I ask at which biaxial strain in the (001) plane the density of CoCu3 (Pmmm) reaches 8.78 g/cm³, within 0.02 g/cm³, and answer this with PBE calculations in SIESTA 5.4.2. I could only run calculations at 0, +1, +2 and +3 %, so the answer is restricted to these settings.

At 0 %, the first calculation yields 8.88 g/cm³.

At this point my result was too high. It is known that stretching a crystal usually lowers its density, so the next setting I chose was +2 %, and it yielded 8.65 g/cm³.

Drawing a straight line through the two most recent results, I place the target at about +0.9 %. The calculation at +1 %, the closest setting available, yields 8.77 g/cm³.

This is close enough to 8.78 g/cm³ to meet the tolerance, and I stopped there.

The runs are summarized below in the order in which they were made.

| strain (%) | density (g/cm³) |
|---|---|
| 0 | 8.88 |
| 2 | 8.65 |
| 1 | 8.77 |